## Adjustment of strain along [001] under uniaxial stress to set the mean nearest-neighbour distance of InBN2 (P-4m2)

Target: mean nearest-neighbour distance of InBN2 (P-4m2) equal to 1.781 Å ± 0.001 Å, varying the strain along [001] under uniaxial stress. Method: PBEsol, run in Quantum ESPRESSO. Only the settings -1.5, 0, +1.5 and +3 % can be computed.

At +1.5 % the calculation yields 1.777 Å. Present result: too low. Relevant relation: stretching a crystal usually moves its atoms apart. Next setting: +3 %. Result at +3 %: 1.781 Å. The tolerance is met, and no further runs are needed. The search took two runs.